Among 10 crystals that contain nitrogen, we seek a crystal whose elastic constant C44 equals 82.67 GPa to within 6.00 GPa. Candidates are calculated one after the other with PBE+D3(BJ), using CP2K.

The following table lists the candidates together with their formation energy, taken from earlier calculations.

```json
[
  {"candidate": "ZnGeN2", "structure": "R3m", "formation energy (eV/atom)": -0.1065},
  {"candidate": "B2PN", "structure": "P-4m2", "formation energy (eV/atom)": -0.3928},
  {"candidate": "InBSbN", "structure": "P3m1", "formation energy (eV/atom)": 0.1442},
  {"candidate": "ZnSnN2", "structure": "R3m", "formation energy (eV/atom)": 0.1006},
  {"candidate": "AlN", "structure": "zinc blende", "formation energy (eV/atom)": -1.5292},
  {"candidate": "Al2PN", "structure": "P-4m2", "formation energy (eV/atom)": -0.7819},
  {"candidate": "In2PN", "structure": "P-4m2", "formation energy (eV/atom)": 0.0372},
  {"candidate": "ZnSiN2", "structure": "R3m", "formation energy (eV/atom)": -0.5887},
  {"candidate": "Sn3N4", "structure": "P6_3/m", "formation energy (eV/atom)": 0.3784},
  {"candidate": "GaIn2N3", "structure": "I-4m2", "formation energy (eV/atom)": -0.1092}
]
```

In earlier results for crystals that contain nitrogen, the formation energy and the elastic constant C44 mostly move in opposite directions, a higher formation energy corresponding to a lower elastic constant C44. This trend directs the search. Starting with Al2PN, one obtains 90.63 GPa. The value lies above the target. Choosing a higher formation energy, the next candidate is ZnSiN2 at -0.5887 eV/atom, giving 79.25 GPa. With this result the search among the crystals is complete, after two runs.